For NbSiAs (P4/nmm), the biaxial strain in the (001) plane giving a volume per atom of 15.159 Å³ within 0.050 Å³ is located by calculations with PBEsol in Quantum ESPRESSO. Runs can be performed at -3.6, -2.4, -1.2 and 0 %, and at no other setting.

A first calculation at 0 % gives 15.868 Å³. It is known that stretching a crystal usually gives it more volume. As the value was too high, the search moved to −1.2 %, and the result was 15.585 Å³. The last change moved toward the target but fell short, so the next run is at −2.4 %, further in the same direction. It gives 15.311 Å³. The linear estimate from the last two runs is about −3.1 %. The run is made at −3.6 %, the nearest available setting, and gives 15.049 Å³. Neither −3.6 % nor −2.4 % gives a result within the tolerance of the target value, although the target of 15.159 Å³ lies between their results and no setting lies between them. The best available result is 15.049 Å³, at −3.6 %. By linear interpolation, the target would be reached near −3.1 %.